### Looking through crystals of space group P3m1 that contain selenium for a wanted band gap

Aim: among 8 crystals of space group P3m1 that contain selenium, find one with a band gap of 0.51 eV (tolerance 0.07 eV). Each candidate is calculated in turn with PBEsol, using SIESTA. Before these runs the structures were relaxed with a different method, PBE. Before starting, the mean atomic mass of each crystal is available, as follows.

| candidate | mean atomic mass (u) |
|---|---|
| MnNiTeSe | 80.05 |
| Ge2SnTe2Se | 99.69 |
| Zn8SeS7 | 51.65 |
| ZnCdSeS | 72.21 |
| FeCuSeO | 53.59 |
| ZrTaNbSe6 | 93.21 |
| GeSn2Te2Se | 107.37 |
| Mg2SeS | 39.91 |

Guide for the search: among crystals of space group P3m1 that contain selenium, the mean atomic mass and the band gap have mostly moved in opposite directions in earlier results, a higher mean atomic mass going with a smaller band gap.

Began with GeSn2Te2Se and got 0.41 eV.

Too low, so next a crystal with a lower mean atomic mass: Ge2SnTe2Se (mean atomic mass 99.69 u), which gives 0.52 eV.

This crystal meets the target of 0.51 eV. Search ended after two runs.